Which thickness of a film with (111) faces gives Pt (fcc) a density of states near the Fermi level of 2.076 states/eV per atom? A deviation of up to 0.020 states/eV per atom is accepted. The density of states near the Fermi level is calculated with PBE in Quantum ESPRESSO 7.5. Calculations can be done for 6.9, 11.5, 16 and 20.6 Å and for no other setting.

A first calculation at 6.9 Å gives 2.250 states/eV per atom.

The value from the first run is too high. That run used an extreme setting, so every remaining setting lies on one side. We try 11.5 Å next and get 2.080 states/eV per atom. That is within the tolerance, so no further run is needed. Total: two runs.